Among 13 films with (11-20) faces, one with an ionisation energy of 5.597 eV, within 0.050 eV, is sought. Calculations use r2SCAN in VASP 6.6.1, one candidate per run. The crystal structures were relaxed beforehand with a different method, PBEsol. Known band gaps of the candidates, from earlier calculations, are as follows.

```
candidate	crystal structure	film	band gap (eV)
Al2PN(11-20)	R3m	8.6 Å	1.01
RbTiPBr2(11-20)	P-6m2	6.3 Å	1.55
In2PN(11-20)	R3m	3.8 Å	1.78
In3SbPN(11-20)	P3m1	8.1 Å	0.26
Cd2PI(11-20)	R3m	6.5 Å	1.95
CaSb2O6(11-20)	P-31m	5.3 Å	2.34
TaSi3C4(11-20)	P3m1	6.3 Å	0.62
MgS2(11-20)	R-3m	3.9 Å	2.12
Li4NCl(11-20)	R-3m	5.4 Å	1.69
ZnSnBi2(11-20)	R3m	4.6 Å	0.44
GaInAsP(11-20)	R3m	8.1 Å	1.47
Ge4SnTe2S3(11-20)	R3m	8.1 Å	0.93
MnTe(11-20)	wurtzite	8.9 Å	0.76
```

Among films with (11-20) faces, band gap and ionisation energy mostly rise together in earlier results: a larger band gap goes with a higher ionisation energy. The search uses this. First run: GaInAsP(11-20), giving 5.345 eV. To raise the value, a crystal with a larger band gap is taken: Li4NCl(11-20), at 1.69 eV. Its result is 3.028 eV. Contrary to expectation, the result for Li4NCl(11-20) moved away from the target. This shows that the band gap does not account for everything. The search continues from here. Since the value falls short of the target, MgS2(11-20) is chosen next for its larger band gap of 2.12 eV. Result: 5.858 eV. By a linear estimate from the last two results, the target lies at a band gap near 2.08 eV. Cd2PI(11-20), at 1.95 eV, is the closest remaining candidate and gives 5.549 eV. The target of 5.597 eV is met by this crystal, and the search stops here.